### Search over share of Ti replaced by Hf for a target lattice parameter a of TiO2 (I4_1/amd)

This search looked for the share of Ti replaced by Hf that brought the lattice parameter a of TiO2 (I4_1/amd) to 3.96 Å, within 0.01 Å, using MACE-MPA-0 calculations in MACE 0.3.16. No runs were possible at settings other than 0, 25, 50, 75 and 100 %.

The first calculation was done at 100 % and gave 4.02 Å. The value from the first run, made at the edge of the available settings, was too high. This left settings on one side only. 75 % came next and gave 3.96 Å. The result matched the target of 3.96 Å within the tolerance, and no further runs were made.